Among 12 crystals that contain lithium, we look for a mean nearest-neighbour distance of 2.84 Å within 0.03 Å, computing each candidate with PET-OMAD-S in UPET 0.3.1.

For each candidate we already know the mean atomic mass, given below:

| candidate | structure | mean atomic mass (u) |
|---|---|---|
| Li2YSbTeSe3 | Pm | 73.63 |
| Li2TlAu | F-43m | 103.81 |
| LiAlSe2 | I-42d | 47.97 |
| LiMgP | Pnma | 20.74 |
| LiMgPdSb | F-43m | 64.86 |
| LiIn2AgSe4 | I-4 | 82.54 |
| Li2NbBiSe6 | R-3 | 78.96 |
| Na2LiPb | F-43m | 65.03 |
| LiAu3 | Cu3Au type | 149.46 |
| LiBS2 | R3m | 20.47 |
| LiPtClO6 | P312 | 37.05 |
| RbLiH2 | P4/mmm | 23.61 |

Earlier results for crystals that contain lithium show that those with a higher mean atomic mass mostly have a larger mean nearest-neighbour distance. This guides the choice of the next candidate.

For RbLiH2, the first candidate, we obtain a mean nearest-neighbour distance of 2.66 Å.

Too low. Next comes LiAlSe2, with a higher mean atomic mass of 47.97 u. We obtain 2.43 Å.

For LiAlSe2 the value moves the wrong way. The mean atomic mass guides the search only in part, and we continue. To raise the result, we pick LiIn2AgSe4, whose mean atomic mass is higher at 82.54 u. The calculation gives 2.56 Å.

This is too low, so we take a crystal with a higher mean atomic mass next: Li2TlAu, whose mean atomic mass is 103.81 u. It gives 2.83 Å.

With its value inside the tolerance around the target of 2.84 Å, this crystal completes the search after four runs.